### Matching a wanted defect formation energy within silicon vacancies

Which of 14 silicon vacancies has a defect formation energy of 1.5 eV, within 0.1 eV? We calculate the defect formation energy one candidate at a time with LDA in GPAW 26.7.0.

Earlier calculations give the outward shift of the neighbours of each candidate:

| candidate | crystal structure | defect | mean outward shift of neighbours (Å) |
|---|---|---|---|
| Si2Ge5C | P3m1 | Si vacancy (next to 4 Ge), −0.5% biaxial strain in the (0001) plane, cell of 31 atoms | -0.347 |
| Si14GeSn | P-42m | Si vacancy (site 5 of 5), cell of 31 atoms | -0.186 |
| Si2Ge | P3m1 | Si vacancy (site 8 of 8), cell of 35 atoms | -0.306 |
| WMoSi3Ge | P4mm | Si vacancy (next to 1 Ge, 1 Mo, 4 Si and 4 W), cell of 23 atoms | -0.033 |
| SiGe4 | C2/m | Si vacancy, cell of 29 atoms | -0.354 |
| SiGe | Cm | Si vacancy (site 6 of 6), cell of 35 atoms | -0.270 |
| SiGe7 | R3 | Si vacancy, cell of 31 atoms | -0.382 |
| Ta2Si | I4/mcm | Si vacancy, cell of 23 atoms | -0.067 |
| NbW2MoSi8 | P2/m | Si vacancy (next to 2 Mo, 5 Si and 3 W), cell of 23 atoms | -0.026 |
| Si2GeSn | P-4m2 | Si vacancy, +2.4% biaxial strain in the (001) plane, cell of 31 atoms | -0.225 |
| Si7Ge | R3m | Si vacancy (site 4 of 7), cell of 31 atoms | -0.139 |
| W2MoSi5Ge | Fmm2 | Si vacancy (next to 3 Ge, 3 Mo, 2 Si and 2 W), cell of 26 atoms | -0.014 |
| TiVSi4 | P2/c | Si vacancy (next to 5 Si, 2 Ti and 3 V), cell of 23 atoms | -0.058 |
| Si3As4 | P-43m | Si vacancy, cell of 27 atoms | -0.630 |

Earlier results for silicon vacancies show that those with a larger outward shift of the neighbours mostly have a higher defect formation energy. This guides the choice of candidates.

The first candidate is the Si vacancy in NbW2MoSi8, and its defect formation energy comes out as 3.2 eV. This is too high, so the next candidate has a smaller outward shift of the neighbours: the Si vacancy in SiGe7, with -0.382 Å. It gives 0.8 eV. The straight line through the last two results reaches the target at an outward shift of the neighbours of about -0.278 Å. Next is the Si vacancy in SiGe, whose outward shift of the neighbours of -0.270 Å is nearest, and the result is 2.5 eV. A straight line through the last two results puts the target at an outward shift of the neighbours of about -0.336 Å. Of the remaining candidates, the Si vacancy in Si2Ge5C comes nearest (-0.347 Å), and it gives 1.6 eV. This is within the tolerance, so this crystal is the one sought.